The target is a bulk modulus of 84 GPa, within 7 GPa. There are 14 crystals of space group P4mm to choose from. Candidates are calculated one by one, using PET-OMat-S in UPET. For each candidate, the volume per atom has already been calculated. The values are collected below.

```
candidate	volume per atom (Å³)
MnFe3Ni2Pd2	12.8
NbWSi3Ge	14.6
TaWMo2N2	12.3
Co3Pd3Sb2	14.8
Ba2Pd4As3P	22.4
CoNiSiGe	12.3
BaHfAl4Au4	20.6
Na2Re2AsP	19.0
AlRhRuW	14.3
CoNiSi2Ge2	14.1
Ca2Hg2SbAs	31.5
Al7Co2Cu3Ru2	12.9
Fe2Co3Au3	14.0
HfAlCu2	15.1
```

The choice is guided by earlier results. In crystals of space group P4mm, the volume per atom and the bulk modulus mostly move in opposite directions. A larger volume per atom points to a lower bulk modulus.

The first calculation is for TaWMo2N2. It gives a bulk modulus of 308 GPa. Too high. The next candidate needs a larger volume per atom. That is Ca2Hg2SbAs, at 31.5 Å³. Its result is 29 GPa. The value falls short. So the search moves to a smaller volume per atom. Next is Ba2Pd4As3P, with 22.4 Å³. It yields 59 GPa. The last two results define a straight line. That line meets the target at a volume per atom near 14.8 Å³. So Co3Pd3Sb2 is next, at 14.8 Å³. It yields 137 GPa. Use a straight line through the two latest results. It suggests a volume per atom of about 20.0 Å³. The nearest candidate left is BaHfAl4Au4, at 20.6 Å³. It gives 81 GPa. This crystal meets the target of 84 GPa. The search is complete.